### Ga2O3 (C2/m): determination of the biaxial strain in the (001) plane that yields a target band gap

For Ga2O3 (C2/m), the biaxial strain in the (001) plane is varied until the band gap comes within 0.02 eV of 1.32 eV, with each setting calculated in GPAW at the PBEsol level. Relaxed structures from PBE served as input for the calculations reported here. The available settings are limited to 0, +1, +2 and +3 %, and no runs are possible at other values.

The search is started at 0 %, where 1.78 eV is found. The first run was made at the extreme setting of the range, and the value obtained there was too high. Only settings on one side remain, so +1 % is run next. It gives 1.66 eV. A linear estimate places the target at about +3.8 %. Since +3 % is the nearest setting available, the next run is made there, with a result of 1.32 eV. The search therefore ends, the target of 1.32 eV having been reached within the tolerance after three runs.